Our question concerns SiO2 (P3_221): what strain along [0001] under uniaxial stress brings its uniaxial stress to -0.652 GPa, give or take 0.100 GPa? To find out, we run Vashishta calculations in LAMMPS. For this task, the runs have been set up at -2, -1, +1 and +2 % and at no other settings.

Our first run is at +2 %, and it comes out at 1.238 GPa. Our current result is too high, and we know that more stretching needs more tensile stress. This tells us which side of the range to search, and the next run, with +1 %, gives 0.610 GPa. A linear estimate from the last two runs puts the target at roughly -1.0 %. The nearest setting available is -1 %, which gives -0.705 GPa. The result is within the accepted tolerance, so we can stop.